The aim was to find the pressure at which the band gap of ZnCdSeS (P3m1) reached 0.656 eV, within 0.006 eV. Each run was a PBEsol calculation in VASP. Only 0, 2, 4 and 6 GPa were available as settings for the runs.

At 0 GPa, the first result was 0.575 eV. Starting from an extreme setting gave a value that was too low. With every remaining setting on one side, 4 GPa was tried next, and the result was 0.654 eV. This met the target within the tolerance. In all, two runs were made.